Setting share of Si replaced by C to reach a chosen formation energy in Si3Ge5 (P-43m)

The formation energy of Si3Ge5 (P-43m) is to be brought to 0.29 eV/atom, within 0.03 eV/atom, by adjusting the share of Si replaced by C. All runs use PBE in VASP. Only the settings 0, 33.3, 66.7 and 100 % are accessible to the calculations.

The run at 66.7 % returns 0.52 eV/atom. Being too high, the result calls for a second run to establish the direction. At 100 %, the value is 0.60 eV/atom. The last step went the wrong way, so 33.3 %, on the other side, is tried next. It gives 0.30 eV/atom. This lies within the tolerance, and the search ends here.